# The maximum zone-centre phonon frequency without LO shift of crystals of space group P-3m1 that contain bismuth: a targeted screening

Which of 8 crystals of space group P-3m1 that contain bismuth has a maximum zone-centre phonon frequency without LO shift of 87 cm⁻¹, within 4 cm⁻¹? We calculate the maximum zone-centre phonon frequency without LO shift one candidate at a time with PBEsol in CP2K 2026.2.

The table below gives the known mean atomic mass of each candidate.

```
candidate  mean atomic mass (u)
Bi2SbS3                  105.98
Sn3Bi2                   154.82
Ag3Bi2                   148.31
Bi2SbTe3                 153.75
Pt3Bi2                   200.64
Pb3Bi2                   207.91
CsMo2BiO8                 55.15
Au3Bi2                   201.77
```

Previous results for crystals of space group P-3m1 that contain bismuth suggest that their maximum zone-centre phonon frequency without LO shift mostly falls as the mean atomic mass rises, being lower where the mean atomic mass is higher. This relation guided which candidates were tried.

Starting with Sn3Bi2, the calculated maximum zone-centre phonon frequency without LO shift is 106 cm⁻¹. The result is above the target, so Pt3Bi2, with a higher mean atomic mass of 200.64 u, is calculated next and gives 159 cm⁻¹. The result for Pt3Bi2 moved away from the target, against the rule of thumb, so the mean atomic mass is not all that counts. The search continues. Since the result lies above the target, we turn to a crystal with a higher mean atomic mass, namely Pb3Bi2 (207.91 u), which yields 86 cm⁻¹. Since this result lies within the tolerance, the crystal is the one sought, and no further candidates were needed.